Which of 12 crystals of space group P3m1 has a shear modulus of 19.75 GPa, within 3.00 GPa? We calculate the shear modulus one candidate at a time with PBEsol in VASP 6.6.1. For each candidate, the volume per atom is known from earlier calculations and is shown below.

| candidate | volume per atom (Å³) |
|---|---|
| MgZn3Te2Se2 | 26.22 |
| HfWSi | 17.38 |
| Ga3InAsP3 | 22.02 |
| CaPb2SbP | 29.74 |
| LiInSe2 | 25.67 |
| MgSnPbS3 | 22.38 |
| GaB5As3P3 | 13.75 |
| Hg4TeS3 | 27.66 |
| Hf2WCN2 | 11.20 |
| Ti3AlN4 | 11.55 |
| HfNbSi | 18.47 |
| ZnHg2Se3 | 26.74 |

For crystals of space group P3m1, earlier results link a larger volume per atom to a lower shear modulus in most cases. Candidates are picked with this in mind.

Starting with Hg4TeS3, we obtain 13.62 GPa. This is too low, so the next candidate has a smaller volume per atom: ZnHg2Se3, with 26.74 Å³. It gives 16.99 GPa. This crystal falls within the tolerance and is therefore the match. The search took two runs.